Strain along [110] under uniaxial stress needed to reach a target phonon-limited electron mobility at 300 K along the stress for Mg2Si (antifluorite)

Goal: find the strain along [110] under uniaxial stress at which Mg2Si (antifluorite) has a phonon-limited electron mobility at 300 K along the stress of 461.0 cm²/(V s) within 8.0 cm²/(V s), using PBEsol calculations in Quantum ESPRESSO. Mobilities combine HSE06 bands (VASP) with GGA electron–phonon couplings (Quantum ESPRESSO). Sampling is restricted to -2.25, -1.5, -0.75 and 0 %, with nothing in between.

First run: 0 %, giving 531.4 cm²/(V s). With the first run at a limit of the range and its value too high, the remaining choices all lie on one side. The run at −0.75 % yields 463.8 cm²/(V s). The target of 461.0 cm²/(V s) is met within the tolerance, and the search is complete after two runs.